**Step by step: reaching a chosen maximum zone-centre phonon frequency without LO shift in TiS2 (Fd-3m) by changing the pressure**

Using PBE in SIESTA, we calculate the maximum zone-centre phonon frequency without LO shift of TiS2 (Fd-3m) at several settings of the pressure, looking for the one that gives 407.5 cm⁻¹ within 2.0 cm⁻¹. Runs are available at 0, 2, 4, 6 and 8 GPa and at no other settings.

A first calculation at 0 GPa yields 366.1 cm⁻¹. The value from the first run, made at the end of the range, is too low. The remaining settings all lie on one side, so 2 GPa comes next. It yields 378.4 cm⁻¹.

The straight line through our last two points crosses the target near 6.7 GPa. Running at 6 GPa, the closest setting, gives 398.8 cm⁻¹. A linear estimate from the last two runs points to about 7.7 GPa. The nearest setting available is 8 GPa, and there the result is 407.7 cm⁻¹. This result is close enough to the target, so the search stops after four runs.

For reference, here are all the runs from this section, in the order they were carried out.

| pressure (GPa) | max. phonon at Γ, no LO shift (cm⁻¹) |
|---|---|
| 0 | 366.1 |
| 2 | 378.4 |
| 6 | 398.8 |
| 8 | 407.7 |